A value of the strain along [0001] under uniaxial stress is sought for which ZrMoC2 (R-3m) has a mean nearest-neighbour distance of 2.231 Å, within 0.001 Å. The mean nearest-neighbour distance is calculated with PBE using GPAW. Runs are limited to the following settings: -3.6, -2.4, -1.2 and 0 %.

Starting at 0 %, the calculation yields 2.235 Å.

A value that is too high has been obtained up to this point. Given that stretching a crystal usually moves its atoms apart, the next run is made at −1.2 %. The result is 2.231 Å.

The tolerance is met, and no further runs are needed. In all, two runs were made.